This search targets a minimum direct gap of 1.159 eV (within 0.030 eV) for GaInSe2 (P3m1), varying the biaxial strain in the (0001) plane. All runs use GLLB-SC in GPAW 26.7.0. We used structures previously relaxed at the r2SCAN+D3(BJ) level. Runs can be performed at -0.75, 0, +0.75 and +1.5 %, but not at any intermediate setting.

Starting at +0.75 %, we obtain 0.994 eV.

The value is below the target. A second run at -0.75 % is needed to find the direction, and gives 1.374 eV.

The last two runs suggest, on a straight line, a setting of about +0.10 %. We use 0 % and get 1.174 eV.

This lies within the tolerance, which completes the search.

For reference, all of these runs are collected below in the order they were carried out.

```
strain (%)  minimum direct gap (eV)
0.75                          0.994
-0.75                         1.374
0                             1.174
```